At what pressure does the mean nearest-neighbour distance of Hg2BiCl (R3m) come to 2.844 Å, within 0.002 Å? To find out, we ran PET-OMat-S calculations in UPET at several settings. Because runs can only be done at 0, 0.5, 1 and 1.5 GPa, the question has to be settled at one of these settings.

At 0.5 GPa, the first calculation yields 2.863 Å. Our current value is too high. Physics points the way here: pressure usually brings the atoms closer together. Following that, we moved to 1.5 GPa and obtained 2.845 Å. With that, the result sits within the tolerance of the target, and the search closes after two runs.